Setting biaxial strain in the (001) plane for a target mean nearest-neighbour distance in ZrO2 (P4_2/nmc)

Which biaxial strain in the (001) plane gives ZrO2 (P4_2/nmc) a mean nearest-neighbour distance of 2.0931 Å? The tolerance is 0.0030 Å. Runs with PBE in VASP settle this. Only the settings -3, -1.5, 0, +1.5 and +3 % are available for runs.

At 0 % the result is 2.0797 Å.

It is known that stretching a crystal usually moves its atoms apart. The value reached so far is too low. The next run therefore uses +1.5 %. Its result is 2.0941 Å.

The result matches the target of 2.0931 Å within the tolerance. The search stops after two runs.